We calculate the energy above the bulk of 14 sheets that contain lead one by one with PBE+D3(BJ) in VASP until one reaches 0.228 J/m² within 0.020 J/m².

The following table collects the mean nearest-neighbour distance of the candidates from earlier calculations.

```
candidate          form  mean nearest-neighbour distance (Å)
SnPbO2     single layer                                2.281
SnPbI6         2 layers                                2.945
Al2GePbI2  single layer                                2.831
SiPbAs2        3 layers                                2.459
SiPbN2         2 layers                                1.891
HgPbTeSe   single layer                                2.811
Sn3PbO4    single layer                                2.222
SnPb3I8    single layer                                3.224
MgPbO2         2 layers                                2.098
HfPbPN     single layer                                2.398
PbI2       single layer                                3.245
CdPb3O4        2 layers                                2.308
SnPb3O4        2 layers                                2.215
CdPbTe2    single layer                                2.895
```

Earlier results for sheets that contain lead show that those with a larger mean nearest-neighbour distance mostly have a lower energy above the bulk, and this guides the choice. The first candidate is MgPbO2, and its energy above the bulk comes out at 0.359 J/m². To bring the value down, we take SiPbAs2, a crystal with a larger mean nearest-neighbour distance of 2.459 Å. The result is 0.280 J/m². By linear estimate from the last two results, the target lies near a mean nearest-neighbour distance of 2.697 Å. The closest remaining candidate, HgPbTeSe at 2.811 Å, gives 0.325 J/m². This time the rule of thumb fails: HgPbTeSe moves the result away from the target. We keep in mind that mean nearest-neighbour distance is not all that counts and go on. We are above the target and move to a larger mean nearest-neighbour distance: SnPb3I8, at 3.224 Å, yields 0.194 J/m². Too low. We therefore turn to SnPbI6, whose mean nearest-neighbour distance is smaller at 2.945 Å, and obtain 0.228 J/m². This is the crystal in question, and the search ends after five runs.